This entry records the search for the share of Te replaced by S at which the lattice parameter c of GeSnSb4Te8 (Cm) reaches 6.91 Å, within 0.02 Å. Each run is a rev-vdW-DF2 calculation performed in VASP. Calculations are available only at the following settings: 0, 37.5, 50, 75 and 100 %.

The search begins at 100 %, where the result is 6.77 Å. At the extreme setting used first, the value was too low. This leaves only the settings on one side to be tried. The run at 75 % gives 6.91 Å. This lies within the tolerance around the target of 6.91 Å, and the search ends after two runs.